Searching among crystals of space group R-3m that contain nitrogen for a given elastic constant C33

Here the search runs over 13 crystals of space group R-3m that contain nitrogen. The aim is an elastic constant C33 of 322 GPa, within 6 GPa, and each candidate is calculated separately with PBE in VASP.

The table below lists the volume per atom of each candidate, as known from earlier calculations.

| candidate | volume per atom (Å³) |
|---|---|
| Sc4AlN5 | 10.940 |
| Y2ScInN4 | 13.488 |
| Y2ScAlN4 | 12.353 |
| Sc3GaN4 | 11.090 |
| Si5GeN8 | 8.729 |
| ZnGeN2 | 9.865 |
| Sc3AlN4 | 10.769 |
| Si5PbN8 | 9.611 |
| Hf5C2N3 | 12.036 |
| Y3In2N5 | 14.022 |
| ZnSiN2 | 8.806 |
| ZrGeN2 | 13.106 |
| Sc3In2N5 | 12.134 |

Within crystals of space group R-3m that contain nitrogen, earlier results show a larger volume per atom mostly paired with a lower elastic constant C33, and this is what guides the choice here. The search starts with Y2ScAlN4. Its elastic constant C33 is 380 GPa. Since the value is too high, the next candidate is Y2ScInN4, with a larger volume per atom of 13.488 Å³. Its result is 325 GPa. With this, the crystal that matches the target of 322 GPa has been found.